Which of 14 crystals that contain magnesium reaches a volume per atom of 22.42 Å³, within 0.60 Å³? Each candidate is calculated in turn with PBE in the unnamed code.

Already known for each candidate is the mean atomic mass, listed as follows.

```
candidate	mean atomic mass (u)
SrMgCl4 (Cmc2_1)	42.3
BaMg4Si3 (P4/mmm)	39.9
MgHgH3F (Amm2)	41.2
Mg2Pb2TeSe3 (P3m1)	103.4
MgZn4HgSe2S4 (Cm)	64.4
MgSn2O3 (P3m1)	51.6
MgTe (NiAs type)	76.0
MgSnBi2O6 (Cm)	65.7
Mg2ZnSe2S (I-4m2)	50.7
MgCuO2 (Cm)	30.0
La3Mg3Ga2Tl (P-6)	92.6
MgSiN2 (I-42d)	20.1
MgZnO2 (Pmc2_1)	30.4
MgIn2O4 (spinel)	45.4
```

Among crystals that contain magnesium, a higher mean atomic mass has mostly come with a larger volume per atom in earlier results, which guides the selection. The search starts with MgSiN2, which gives 10.81 Å³. The result is too low, which points to a higher mean atomic mass. The next candidate is therefore MgSn2O3, with a mean atomic mass of 51.6 u, and it gives 17.65 Å³. A straight line through the last two results puts the target at a mean atomic mass of about 73.6 u. Of the crystals left, MgTe comes nearest, at 76.0 u, and gives 26.69 Å³. The last two results, joined by a straight line, point to a mean atomic mass of about 64.5 u. Of the remaining crystals, MgZn4HgSe2S4, with 64.4 u, is closest and gives 22.78 Å³. This crystal is therefore the one sought, found after four runs.